Picking out one of the crystals that contain silver by its density

Suppose we want a crystal with a density of 8.5 g/cm³, give or take 0.1 g/cm³, among 12 crystals that contain silver. We calculate the density of the candidates one by one with PBE, using VASP 6.6.1. For each candidate we already know the mean atomic mass, as the following table shows.

| candidate | mean atomic mass (u) |
|---|---|
| Ta3AgSi3 (Pm-3m) | 105 |
| DyAgH2 (P6_3/mmc) | 68 |
| Li3AgB5 (P6/mmm) | 20 |
| AgRh2 (P6/mmm) | 105 |
| AgS (zinc blende) | 70 |
| NbAg4 (Im-3m) | 105 |
| BeAg2F4 (I4/mmm) | 43 |
| LaAgS2 (Pmmn) | 78 |
| AgBr2 (cubic Laves) | 89 |
| Zn5Ag2SiTe8 (Cm) | 99 |
| AgCl (I4mm) | 72 |
| AgCl (rock salt) | 72 |

Among crystals that contain silver, earlier results show that the density is mostly higher when the mean atomic mass is higher. This guided which candidate we tried.

The first candidate is LaAgS2, and its density comes out as 5.5 g/cm³.

This is too low, so we next take a crystal with a higher mean atomic mass: Ta3AgSi3, whose mean atomic mass is 105 u. It gives 8.5 g/cm³.

This crystal is therefore the one we set out to find, with 8.5 g/cm³ as the target, and no further candidates needed checking.